The question is at which pressure the Fermi velocity of Nb2C (CdI2 type) reaches 3.084 ×10⁵ m/s. A tolerance of 0.007 ×10⁵ m/s is allowed. Calculations with PBE+rVV10L in VASP answer it. We can run the calculation at 0, 3, 6 and 12 GPa, and at no other setting.

The first run is at 0 GPa. It gives 3.046 ×10⁵ m/s. An extreme setting was tried first. The value there is too low. Only one direction is left open. Setting 3 GPa is run next. It yields 3.086 ×10⁵ m/s. The result is close enough to 3.084 ×10⁵ m/s. No further run is needed.